Using r2SCAN+D3(BJ)-ATM in the unnamed code, we seek the strain along [100] under uniaxial stress for which the mean nearest-neighbour distance of Ba2NbGaO6 (P4/mmm) comes to 2.1352 Å, allowing a tolerance of 0.0007 Å. Runs were possible at -2.4, -1.6, -0.8 and 0 % and at no other settings, which limits the question to these points.

The search opens with a run at 0 %, which gives 2.1396 Å. The value so far was too high. Because stretching a crystal usually moves its atoms apart, the next run used -1.6 %, which gave 2.1298 Å. The straight line through the two latest points crosses the target at about -0.72 %, and the nearest available setting, -0.8 %, yields 2.1347 Å. That is close enough to the target of 2.1352 Å, and the search is complete after three runs.